**Tuning the mean nearest-neighbour distance of Zn5TeSe3S (Imm2) by biaxial strain in the (001) plane**

This memo reports a search for the biaxial strain in the (001) plane at which Zn5TeSe3S (Imm2) has a mean nearest-neighbour distance of 2.448 Å, to within 0.001 Å. All runs use Stillinger-Weber in LAMMPS 22 Jul 2025. Runs are available only at -1.6, -0.8, 0, +0.8 and +1.6 %.

The first run, at 0 %, gives 2.457 Å.

The value so far is too high. Since stretching a crystal usually moves its atoms apart, the next run moves to -0.8 %, which gives 2.451 Å.

Since the last step moved toward the target without reaching it, the next run is at -1.6 %. Result: 2.446 Å.

The search ends without a match. The target of 2.448 Å lies between the results for -1.6 % and -0.8 %, two neighbouring settings, but neither is within tolerance. The closest is -1.6 %, with 2.446 Å. A straight line between the two results reaches the target at about -1.28 %.